Of 13 crystals that contain magnesium, one was sought with a density of 5.0 g/cm³, within 0.1 g/cm³. The density was calculated candidate by candidate, using AM05 in SIESTA. Candidates, with their mean atomic mass already known:

| candidate | structure | mean atomic mass (u) |
|---|---|---|
| Mg2SnO4 | Imma | 33.0 |
| MgZnPI | P3m1 | 61.9 |
| Mg2PBr | P-6m2 | 39.9 |
| KMgSb | P4/nmm | 61.7 |
| MgPd3 | Cu3Au type | 85.9 |
| Mg4GePb | P4/mmm | 62.8 |
| Mg2Ge | antifluorite | 40.4 |
| Mg3Zn3TeSe5 | P31m | 66.0 |
| SrMg2N2 | P4mm | 32.8 |
| MgTi2O5 | Pmmn | 25.0 |
| Mg4ZnHgO6 | P-3m1 | 38.3 |
| MgPbTeSe | R3m | 109.5 |
| MgSiN2 | Pna2_1 | 20.1 |

Guide for the choice: in earlier results for crystals that contain magnesium, those with a higher mean atomic mass mostly also had a higher density. First candidate: MgZnPI. Its density came out as 3.7 g/cm³. The last result was below the target. Next was MgPd3, chosen for its higher mean atomic mass of 85.9 u, and it gave 9.6 g/cm³. The last two results, joined by a straight line, placed the target near a mean atomic mass of 67.2 u. The nearest candidate left, Mg3Zn3TeSe5 at 66.0 u, was run next and gave 4.3 g/cm³. Stopped the search after three runs. The results and the search rule placed the mean atomic mass of the wanted crystal between 66.0 u and 85.9 u. No remaining candidate had a mean atomic mass in that range. The closest was Mg3Zn3TeSe5, with 4.3 g/cm³.